LaAlO3 (Imma): which biaxial strain in the (001) plane gives a density of 6.36 g/cm³, to within 0.02 g/cm³? Calculations with r2SCAN+D4 in VASP 6.6.1 should answer this. Only 0, +1.2, +2.4 and +3.6 % can be run, and nothing else is available.

The first calculation, at 0 %, comes out at 6.58 g/cm³. The result is too high, and stretching a crystal usually lowers its density. Moved to +2.4 % accordingly, which gives 6.35 g/cm³.

That meets the target of 6.36 g/cm³ within tolerance. No further runs needed. The runs, interpolated, would give exactly 6.36 g/cm³ at about +2.30 %.